Which of these 9 crystals that contain iron has a maximum zone-centre phonon frequency without LO shift of 224.1 cm⁻¹, within 8.0 cm⁻¹? The maximum zone-centre phonon frequency without LO shift is calculated with MACE-MPA-0 in MACE 0.3.16, one candidate at a time.

The mean nearest-neighbour distance of every candidate is already known from earlier calculations:

```
candidate,mean nearest-neighbour distance (Å)
Fe3Rh (Fm-3m),2.5537
FeCo3Si4 (R3),2.2963
MnFe2Ni7Ru2 (Pmmm),2.5230
FeNi2Pt (P4mm),2.5459
Mn3FeRu12 (Im-3m),2.6640
Fe3CoNi2B6 (Amm2),1.9593
FeNi9PdPt (P4mm),2.5266
FePd4 (R-3m),2.6830
Fe2Pd3Pt2 (I4/mmm),2.6703
```

Since earlier results for crystals that contain iron show a larger mean nearest-neighbour distance mostly going with a lower maximum zone-centre phonon frequency without LO shift, the search follows that pattern when choosing candidates.

The search begins with FeNi2Pt, at 249.2 cm⁻¹.

That is too high, so next comes a crystal with a larger mean nearest-neighbour distance: Fe3Rh, at 2.5537 Å. It gives 222.9 cm⁻¹.

That fits, so the search stops with this crystal.